The goal was to find, among 14 crystals that contain indium, a crystal with a minimum direct gap of 0.4 eV, give or take 0.1 eV. Candidates were calculated one by one with HSE06+D3(BJ) in VASP. The structures used here had first been relaxed with r2SCAN. Each candidate's mean atomic mass was already available and is listed below.

| candidate | mean atomic mass (u) |
|---|---|
| Al2InAs2P (P3m1) | 58.3 |
| InBP2 (P-4m2) | 46.9 |
| AlIn2SbAs2 (Imm2) | 88.0 |
| Al3In2As3P2 (R3m) | 59.7 |
| GaIn5As6 (P3m1) | 91.1 |
| Al5InSb5As (Cm) | 77.8 |
| Ga3In2As5 (R3m) | 81.3 |
| AlIn4As3P2 (R3m) | 77.3 |
| InAs (wurtzite) | 94.9 |
| Ga3In2P5 (R3m) | 59.4 |
| Ga2InAsP2 (Cm) | 65.2 |
| GaIn2Sb2As (Imm2) | 103.0 |
| In4As3P (P-43m) | 89.4 |
| InCu7O4 (C2/m) | 52.0 |

Previous calculations on crystals that contain indium had shown a tendency for the minimum direct gap to be smaller when the mean atomic mass was higher. That tendency guided which candidate came next. The first candidate was Ga2InAsP2, with a minimum direct gap of 1.7 eV. Too high, and the search moved to a higher mean atomic mass, choosing GaIn2Sb2As (103.0 u), which gave 0.2 eV. Joining the last two results with a straight line suggested a mean atomic mass near 98.0 u. InAs, at 94.9 u, was the nearest remaining choice and gave 0.4 eV. The match was close enough to 0.4 eV, and the search among the crystals ended with this one.